**Screening of crystals that contain tantalum for a chosen maximum zone-centre phonon frequency without LO shift**

This section looks among 13 crystals that contain tantalum for one whose maximum zone-centre phonon frequency without LO shift lies within 20 cm⁻¹ of 944 cm⁻¹. Each candidate was calculated in turn with CHGNet 0.3.0 in the chgnet package. Earlier calculations provide the following values of the mean nearest-neighbour distance for the candidates.

| candidate | structure | mean nearest-neighbour distance (Å) |
|---|---|---|
| TaInO3 | R32 | 2.110 |
| TaNbO4 | Cmmm | 2.030 |
| ScTaO4 | Cmc2_1 | 1.974 |
| TaRu | CsCl type | 2.753 |
| TaWO5 | Amm2 | 1.933 |
| TaC | P6_3/mmc | 2.148 |
| TaSbO5 | I4mm | 1.917 |
| TaSi | rock salt | 2.536 |
| Li2TaNbO6 | R-3 | 2.008 |
| NaLaTaRuO6 | F-43m | 2.150 |
| Hf2TiTaO8 | P2 | 2.013 |
| TaH2 | fluorite | 1.968 |
| HfTi2TaO8 | Cmmm | 2.008 |

For crystals that contain tantalum, earlier results indicate that the maximum zone-centre phonon frequency without LO shift is mostly lower where the mean nearest-neighbour distance is larger. I chose the candidates accordingly.

A first calculation for NaLaTaRuO6 gave 852 cm⁻¹. The value was too low. TaNbO4 has a smaller mean nearest-neighbour distance (2.030 Å) and gave 473 cm⁻¹. TaNbO4 did not follow the expected trend, and its result lies further from the target. Factors other than the mean nearest-neighbour distance evidently play a part. To bring the value up, I chose TaSbO5, whose mean nearest-neighbour distance is smaller at 1.917 Å. Its result was 941 cm⁻¹. This crystal is the one that was sought, and the search ended after three runs.